## Pressure required for a given lattice parameter a of Al2GaInSbAs3 (Pm)

Target: a lattice parameter a of 7.0943 Å for Al2GaInSbAs3 (Pm), within 0.0060 Å. Variable: pressure. Method: LDA in CP2K. The settings at which a run can be performed are 0, 1, 2 and 3 GPa, and no intermediate values are available.

At 1 GPa, the first calculation yields 7.1390 Å. With the result too high, the search turns to the side indicated by physics: pressure usually shortens the lattice parameters. Accordingly, 3 GPa is run next and returns 7.0747 Å. The last two runs define a straight line that meets the target at about 2.4 GPa. At 2 GPa, the nearest setting available, the result is 7.1063 Å. Neither 2 GPa nor 3 GPa reaches the tolerance, although the target of 7.0943 Å lies between their results and the two settings are neighbours. The search therefore ends without a match. Closest: 2 GPa, with 7.1063 Å. By linear interpolation, the target would be reached at about 2.4 GPa.